## Which of the crystals that contain caesium has the wanted band gap?

The task is to find, among 12 crystals that contain caesium, a crystal whose band gap is 2.3 eV. A deviation of 0.2 eV is allowed. The calculations use HSE06@PBE in GPAW, one crystal after another. The atomic positions and cells had already been relaxed with PBE. We start from the mean atomic mass, which is known for all candidates:

```
candidate     structure  mean atomic mass (u)
CsGaF4            I-4m2                    46
CsRbAu6S4            Cm                   127
CsBiO2             C2/c                    93
Cs2RbYCl6         Fm-3m                    65
Cs2GaAgCl6        P-3m1                    66
CsRbMg2F6         P-6m2                    38
CsCdBr3        P6_3/mmc                    97
CsNaPb2F6            R3                    68
CsRbMg2I6         P-6m2                   103
CsRbSb4S8            P1                    69
Cs3La3Si2Br4         Cc                    99
Cs3Ta2NbO9        P-3m1                    67
```

Among crystals that contain caesium, a higher mean atomic mass mostly goes with a smaller band gap. This is known from earlier results, and it guides our choice.

The search begins with CsBiO2, which gives 3.4 eV. The value exceeds the target. Next is CsRbMg2I6, with a higher mean atomic mass, namely 103 u. The calculation gives 4.0 eV. The value for CsRbMg2I6 went away from the target. The mean atomic mass is clearly not the only factor. The search continues. We are too high. A crystal with a higher mean atomic mass should help. CsRbAu6S4 has 127 u and gives 2.3 eV. This is the crystal sought. We found it after three runs.